### Search over biaxial strain in the (001) plane for a target strain normal to the plane in AlGaIn2Sb4 (Fmm2)

Calculations with PBE in VASP were used to determine at which biaxial strain in the (001) plane the strain normal to the plane of AlGaIn2Sb4 (Fmm2) comes to -1.5 %, within 0.2 %. Runs are available at -1.5, -0.75, +0.75 and +1.5 % and at no other settings, which means the setting in question can only be one of these.

The initial run is made at -0.75 % and gives 0.8 %. It is known that a crystal that is stretched in a plane usually gets thinner across it. With the current value too high, this pointed the search toward +1.5 %, and the run there gave -1.5 %. Since the value is within the tolerance, the search ends at this run, having used two runs in total.